The minimum direct gap of ZnSe2 (Pa-3) depends on the strain along [110] under uniaxial stress. We seek the setting that gives 0.734 eV, within 0.007 eV, using calculations with PBEsol in GPAW. Only the settings -3, -2, -1 and 0 % may be used for runs. Intermediate values are not accessible.

The calculation at 0 %, our starting point, gives 0.830 eV.

The first run was made at the extreme setting, and the value obtained is too high. Only settings on one side remain, so -2 % is taken next. It gives 0.731 eV.

This value is close enough to 0.734 eV, and the search is complete after two runs.

For reference, interpolation between the runs gives about -1.94 % as the setting for exactly 0.734 eV.